### Finding the share of C replaced by B that gives SnC (zinc blende) the wanted lattice parameter a

Using VASP with PBEsol, I looked for the share of C replaced by B at which the lattice parameter a of SnC (zinc blende) came to 5.0811 Å, allowing a deviation of 0.0060 Å. Only the settings 0, 6.25, 12.5 and 25 % were available for runs, so I could not check anything in between.

The first run, at 6.25 %, gave 5.0477 Å.

This was too low. With only one result I could not tell which way to move, so the second run was at 0 %, giving 5.0338 Å.

The last two runs, joined by a straight line, pointed to about 21.3 %. The closest setting I could use was 25 %, and it gave 5.0931 Å.

The target lay between the results at 6.25 % and 25 %, so the next run was at 12.5 %, between the two. It gave 5.0628 Å.

The target of 5.0811 Å could not be reached with the available settings. It sat between the results for the adjacent settings 12.5 % and 25 %, neither of which was within the tolerance. 25 % was the closer one, at 5.0931 Å, and linear interpolation suggested about 20.0 %.

For reference, these were all the runs, in the order they were done:

```
share replaced (%)   a (Å)
6.25                5.0477
0                   5.0338
25                  5.0931
12.5                5.0628
```